For Cu2ZnSnSe4 (I-42m), the biaxial strain in the (001) plane is sought that gives a density of 5.51 g/cm³ to within 0.01 g/cm³. Each setting is evaluated with PBEsol in SIESTA. Runs can be carried out at 0, +1.5, +3 and +4.5 %, and at no other settings.

A first calculation is made at +3 % and gives 5.47 g/cm³. It is known that stretching a crystal usually lowers its density. With the current value too low, the search therefore continues at +1.5 %, where the result is 5.51 g/cm³. This lies within the tolerance, and the search ends.